### Biaxial strain in its plane required for a given electron affinity in Bi2Sb2Te3Se3 (single layer)

Target: electron affinity of Bi2Sb2Te3Se3 (single layer) equal to 5.03 eV, within 0.02 eV. The biaxial strain in its plane needed is found from PBEsol calculations in VASP. Prior to these calculations, all structures had been relaxed with PBE. Runs are possible only at the following settings: -1.6, -0.8, 0, +0.8 and +1.6 %.

The first run is made at 0 %. Result: 4.96 eV.
This is too low. The direction is not known from one run, so a second run is made at +1.6 %. It gives 5.12 eV.
The last two runs, joined by a straight line, put the target near +0.70 %. At +0.8 %, the nearest available setting, 5.04 eV is obtained.
The value is within the tolerance, and the search was stopped here, after three runs.